Using VASP with r2SCAN, I went through 11 crystals that contain arsenic one at a time to find one with a refractive index at 193 nm of 1.384, within 0.040.

The table lists the minimum direct gap of each candidate, known from previous calculations.

| candidate | minimum direct gap (eV) |
|---|---|
| Al6AsN5 (P31m) | 3.504 |
| ZnBeSi2As4 (I-42m) | 0.968 |
| AlGaSbAs (Pmm2) | 0.660 |
| GaAs (wurtzite) | 0.944 |
| CaMg2AsN (P4/mmm) | 0.400 |
| Ba2TaAsO6 (Fm-3m) | 2.583 |
| ScAg2AsS4 (P2/m) | 0.906 |
| Mg2SiSnAs4 (I-4) | 1.552 |
| Mg2AsP7 (P1) | 0.828 |
| BaHfAs2O8 (P-3m1) | 4.679 |
| BaSrAs2O6 (Cm) | 2.206 |

Among crystals that contain arsenic, a larger minimum direct gap has mostly gone with a higher refractive index at 193 nm in earlier results, so the search uses that as a guide.

1. First candidate: Ba2TaAsO6. Its refractive index at 193 nm comes out at 1.955.
2. Too high. Going to a smaller minimum direct gap, I picked ZnBeSi2As4 (0.968 eV), which gives 1.610.
3. The result is above the target, so the next candidate should have a smaller minimum direct gap. CaMg2AsN has 0.400 eV and comes out at 1.302.
4. The last two results, joined by a straight line, point to a minimum direct gap of about 0.551 eV. Among the candidates left, AlGaSbAs is nearest, with 0.660 eV, and gives 1.058.
5. With AlGaSbAs, the result moved off target despite its minimum direct gap. The search goes on. Since the value is too low, the search turns to a larger minimum direct gap, choosing GaAs (0.944 eV). It gives 1.357.

This crystal fits the target of 1.384. The search ends here.